One at a time, 12 crystals of space group I4/m are calculated with PBE in VASP until one reaches a volume per atom of 13.7 Å³, within 0.2 Å³.

For guidance, the mean atomic mass of each candidate is given here.

| candidate | mean atomic mass (u) |
|---|---|
| Sr2PtWO6 | 65.02 |
| V5Ga4Cu4 | 60.60 |
| Sr2TiOsS6 | 60.57 |
| Sr2TiRuO6 | 42.02 |
| Ca2LaTaO6 | 49.60 |
| V9CoC6 | 36.84 |
| SnO2 | 50.24 |
| Hf9Fe8Ni3 | 111.46 |
| Cr5Cu4Ge4 | 61.90 |
| Ca2TiRuO6 | 32.51 |
| Mg4ZnO5 | 24.26 |
| Sr2NiWO6 | 51.38 |

In earlier results for crystals of space group I4/m, those with a higher mean atomic mass mostly have a larger volume per atom. The choice of candidate follows this trend. For Sr2PtWO6, the first candidate, the volume per atom comes out as 14.0 Å³. Too high, so the search moves to a lower mean atomic mass and takes Cr5Cu4Ge4 (61.90 u), which yields 13.8 Å³. The search ends here. This crystal meets the target of 13.7 Å³.